For GeS2 (P4_2/nmc), we search for the number of layers that gives a minimum direct gap of 1.44 eV, with a tolerance of 0.01 eV. The calculations use PBE+D3(BJ) in GPAW. The available settings are 1, 2, 3 and 4 layers. Nothing in between can be computed.

The first run, at 2 layers, gives 1.51 eV. We are above the target and do not yet know which way to go, so we also run at 1 layer. That gives 1.65 eV. Wrong direction. The next setting, 3 layers, lies on the other side and gives 1.44 eV. That is close enough to 1.44 eV, and the search ends after three runs.